The candidates are 10 crystals that contain chromium. The goal is a density of 5.95 g/cm³, within 0.10 g/cm³. We calculate the density of one candidate after another, with PBEsol in VASP 6.6.1.

For every candidate, the mean atomic mass is already available:

```
candidate  structure  mean atomic mass (u)
CrW2CO2         Amm2                 77.28
Hf3Cr2Al3   P6_3/mcm                 90.05
CrFe          P4/mmm                 53.92
Cr3AlN         Pm-3m                 39.40
CrNi3           R-3m                 57.02
NbCrMo          P3m1                 80.28
CrTe       NiAs type                 89.80
CrNiAs2        P-3m1                 65.13
Cr2CuSe4      spinel                 69.06
NbCrN2          P3m1                 43.23
```

Earlier results for crystals that contain chromium show that a higher mean atomic mass mostly goes with a higher density. We use this to choose.

The first candidate is CrNi3. Its density comes out as 8.99 g/cm³. The value is too high. A lower mean atomic mass should help, so we try Cr3AlN (39.40 u). It gives 6.04 g/cm³. This is the crystal we were looking for.